Which strain along a shortest lattice vector under uniaxial stress gives GeSn3S8 (single layer) a minimum direct gap of 2.122 eV, within 0.003 eV? Runs with HSE06 in VASP settle it. The crystal structures were relaxed beforehand with PBEsol. Runs are possible only at the following settings: 0, +1, +2 and +3 %.

Starting at +2 % gives 2.071 eV.

Too low. One point gives no direction, so the next run is at +3 %, with 2.017 eV.

A straight line through the last two runs reaches the target at about +1.1 %. The nearest available setting is +1 %, which gives 2.116 eV.

Right direction, too short a step. The next run goes on to 0 % and gives 2.123 eV.

Close enough to the target. Search finished after four runs.

Interpolation puts the exact value of 2.122 eV at about +0.14 %.